We searched for the biaxial strain in the (001) plane that brings the minimum direct gap of CaHBr (P4/nmm) to 3.75 eV within 0.01 eV, using PBEsol in Elk. Relaxation of the structures was done earlier with PBE+D3(BJ). No setting other than -1, 0, +1 and +2 % can be run.

At −1 %, the starting value is 3.83 eV. With the first run at an extreme setting and its value too high, the search can only continue to one side. +1 % gives 3.67 eV. A straight line through the last two runs reaches the target near 0.0 %. The nearest available setting, 0 %, gives 3.75 eV. That matches 3.75 eV within tolerance, so the search stops here, after three runs.